This entry searches for the pressure at which FeB4 (Pnnm) has a change in volume per atom of −3.303 %, within 0.100 %. All runs use PBEsol in Quantum ESPRESSO 7.5. Runs are available only at 2.5, 5, 7.5 and 10 GPa.

Run 1 at 7.5 GPa gives −2.478 %. The result is too high. One point does not give a direction. So the next run is at 10 GPa, giving −3.252 %. That is close enough to −3.303 %. Search done after two runs.